## Finding the biaxial strain in the (0001) plane that gives TiNbTeSe3 (P3m1) a target volume per atom

The question is which biaxial strain in the (0001) plane brings the volume per atom of TiNbTeSe3 (P3m1) to 23.77 Å³ within 0.05 Å³. I calculate this with r2SCAN+rVV10 in VASP. I can give results for -1.5, -0.75, 0, +0.75 and +1.5 % only, since these are the settings at which runs are possible.

Starting at 0 %, I get 23.33 Å³.

So far the result is too low, and stretching a crystal usually gives it more volume. I therefore tried +0.75 % next and got 23.59 Å³.

A linear estimate gives about +1.27 %. The nearest setting to that is +1.5 %, where the result is 23.80 Å³.

With this, the search is done. The result is within the tolerance, and it took three runs.